Which of 9 crystals that contain iron has a volume per atom of 19.85 Å³, within 0.30 Å³? We calculated the volume per atom with PBE in VASP 6.6.1, one candidate at a time. Below, the candidates are listed with their known mean atomic mass.

| candidate | mean atomic mass (u) |
|---|---|
| Fe2Hg3Sn2 (Pnma) | 136 |
| BaFe9Sn4 (I4/mcm) | 80 |
| Mn2Fe3CoNi4 (P4mm) | 57 |
| FeCo2Ni (Pmm2) | 58 |
| FeNi2Si (Heusler) | 50 |
| Sc2Fe5CoB2 (P4/mbm) | 45 |
| FeBiP (P2_1/c) | 99 |
| Ho2Ga3Fe14C2 (C2/m) | 64 |
| Al3FeCo4 (P4/mmm) | 47 |

We guided the choice by a trend seen in earlier results for crystals that contain iron. Those with a higher mean atomic mass mostly show a larger volume per atom.

FeCo2Ni was calculated first. It gives 11.09 Å³. To raise the result, we chose FeBiP, whose mean atomic mass is higher (99 u). This gives 18.22 Å³. The value is too low. The next candidate, Fe2Hg3Sn2, has a higher mean atomic mass of 136 u and gives 22.86 Å³. The search ended without a match. From the results so far and the search rule, the wanted crystal should have a mean atomic mass between 99 u and 136 u. None of the untried candidates lies in this range. The closest result was that of FeBiP, with 18.22 Å³.